This example asks at which thickness of a film with (100) faces the mean nearest-neighbour distance of NiSi (Pmmn) equals 2.2964 Å, to within 0.0005 Å. We answer it by calculations in VASP 6.6.1 with PBEsol. Calculations are available only at the following settings: 5.9, 7.4, 8.9 and 10.4 Å.

Our starting point is 5.9 Å, which gives 2.2926 Å. Since the first run already sat at one end of the range of settings and its value was too low, the remaining candidates all lie on one side of it. Of these, 8.9 Å comes next, and it gives 2.2990 Å. One of the runs at 5.9 Å and 8.9 Å is above the target and the other below, so 7.4 Å, between them, comes next. It gives 2.2965 Å. That is close enough to 2.2964 Å, and the search stops after three runs.